**A target maximum gap near the Fermi level among point defects in crystals that contain sulfur**

The task is to find, among 10 point defects in crystals that contain sulfur, a crystal with a maximum gap near the Fermi level of 2.012 eV, to within 0.050 eV, calculating one candidate at a time with HSE06+D3(BJ) in the unnamed plane-wave code. To start with, this is the distance to the site's neighbours of each candidate from earlier calculations:

```
candidate,crystal structure,defect,mean distance to neighbours (Å)
GeS2,P4_2/nmc,"Sn-doped, cell of 24 atoms",2.379
SnS2,R-3m,"Ir-doped, cell of 36 atoms",2.370
S,P3_221,"Li-doped, cell of 27 atoms",2.502
SiS2,CdI2 type,"Ge-doped, cell of 27 atoms",2.351
NbS3,P-1,"Ta-doped, cell of 32 atoms",2.518
HfS3,P2_1/m,"Si-doped, cell of 32 atoms",2.752
TiS2,CdI2 type,"Se-doped, cell of 27 atoms",2.517
Zn2In2S5,R3m,"Cd-doped, cell of 36 atoms",2.490
HfS2,CdI2 type,"Se-doped, cell of 27 atoms",2.647
Hf2PtS6,P-3m1,"I-doped, cell of 36 atoms",2.888
```

For point defects in crystals that contain sulfur, earlier results show that the distance to the site's neighbours and the maximum gap near the Fermi level mostly move in opposite directions, with a larger distance to the site's neighbours going along with a smaller maximum gap near the Fermi level, and that guides the search. We start with Se-doped TiS2, and its maximum gap near the Fermi level comes out as 0.383 eV. We're below the target, so we pick Ge-doped SiS2, whose distance to the site's neighbours of 2.351 Å is smaller. That gives 2.018 eV. That matches the target of 2.012 eV, so this is the crystal the search was after.